This search targets a distance to the site's neighbours of 1.7887 Å (within 0.0070 Å) for ZrTiPb2O6 (P4mm), varying the share of O replaced by N. All runs use PET-OMat-S in UPET 0.3.1. Runs can be performed at 0, 4.17, 8.33 and 16.67 %, but not at any intermediate setting.

Starting at 0 %, we obtain 1.7531 Å. The first run used an end setting of the range and gave a value that is too low, so only settings on one side remain. We therefore continue with 4.17 %, which gives 1.7933 Å. This lies within the tolerance, which completes the search. Interpolated between the runs, 1.7887 Å is reached at roughly 3.69 %.